## Strain along [001] under uniaxial stress as a means of setting the uniaxial stress of LaB6 (Pm-3m)

This section determines the strain along [001] under uniaxial stress at which LaB6 (Pm-3m) attains a uniaxial stress of 5.65 GPa, within 0.70 GPa, using PBEsol+D3(BJ) calculations carried out in GPAW. Calculations are available at -1.5, -0.75, +0.75 and +1.5 % and at no other settings.

At -0.75 %, the starting point, the result is -3.85 GPa. So far the result is too low. It is known that more stretching needs more tensile stress, and this points the search toward +0.75 %. The value there is 3.72 GPa.

The change was right in direction but too small. A run at +1.5 %, further along, yields 7.29 GPa. For the target of 5.65 GPa, the search ends without a match. The adjacent settings +0.75 % and +1.5 % fall on either side of it, neither within the tolerance. Closest is +1.5 %, at 7.29 GPa, and a straight line between the two results meets the target near +1.16 %.